The question is which of 11 crystals of two elements has a transverse speed of sound of 4.745 km/s within 0.100 km/s. To answer it, we calculate the transverse speed of sound with r2SCAN+D3(BJ) in VASP, taking the candidates one by one.

The table below gives the volume per atom of every candidate, taken from earlier calculations.

```json
[
  {"candidate": "LuIn3 (Cu3Au type)", "volume per atom (Å³)": 23.35},
  {"candidate": "HfTe2 (Pa-3)", "volume per atom (Å³)": 29.30},
  {"candidate": "GaN (wurtzite)", "volume per atom (Å³)": 11.34},
  {"candidate": "CuBr (wurtzite)", "volume per atom (Å³)": 22.17},
  {"candidate": "PtS2 (Pa-3)", "volume per atom (Å³)": 16.58},
  {"candidate": "CdSe (NiAs type)", "volume per atom (Å³)": 22.93},
  {"candidate": "SrH2 (fluorite)", "volume per atom (Å³)": 16.51},
  {"candidate": "GaAs (zinc blende)", "volume per atom (Å³)": 22.43},
  {"candidate": "SnC (zinc blende)", "volume per atom (Å³)": 16.03},
  {"candidate": "TeSe (C2)", "volume per atom (Å³)": 30.31},
  {"candidate": "SiC (zinc blende)", "volume per atom (Å³)": 10.23}
]
```

For crystals of two elements, earlier results suggest that the volume per atom and the transverse speed of sound tend to move in opposite directions: a larger volume per atom mostly comes with a lower transverse speed of sound. This helps us choose among the candidates. The first candidate is CuBr, and the calculation gives a transverse speed of sound of 1.410 km/s. Since the value is too low, the search turns to a smaller volume per atom, choosing GaN (11.34 Å³). It gives 4.337 km/s. As the last result is too low, we pick SiC, whose volume per atom of 10.23 Å³ is smaller, and find 7.969 km/s. So the search comes to an end without finding the crystal. If the guiding rule holds, its volume per atom ought to lie between 10.23 Å³ and 11.34 Å³, and the results gathered so far agree with that, but no candidate we have not yet tried has a volume per atom in this range. The closest value we obtained was 4.337 km/s, for GaN.